Task: find the share of N replaced by C at which the density of states near the Fermi level of HfN (rock salt) reaches 0.290 states/eV per atom, within 0.008 states/eV per atom. Each trial is an SCAN calculation in VASP 6.6.1. For this exercise, the available settings are limited to 0, 25, 50, 75 and 100 %.

A first calculation at 75 % yields 0.161 states/eV per atom. At this point the result is too low, but one run cannot show the direction. A second run at 50 % yields 0.208 states/eV per atom. From a linear estimate based on the last two runs, the target lies near 6 %. The closest setting we can use is 0 %, giving 0.294 states/eV per atom. This result lies within the tolerance, and the search ends here.